The question addressed here is the pressure needed for the lattice parameter c of HfSn3O8 (P2) to reach 5.20 Å within 0.01 Å. It is answered by r2SCAN calculations run in VASP. Calculations are available only at 0, 3, 6 and 12 GPa.

The initial run is made at 0 GPa and gives 5.23 Å.
It is known that pressure usually shortens the lattice parameters. Given a result that is too high, the search continued with 6 GPa, which gave 5.18 Å.
A straight line through the previous two results crosses the target at about 3.6 GPa. Taking the nearest available setting, 3 GPa, yields 5.20 Å.
This lies within the tolerance, and the search ends after three runs.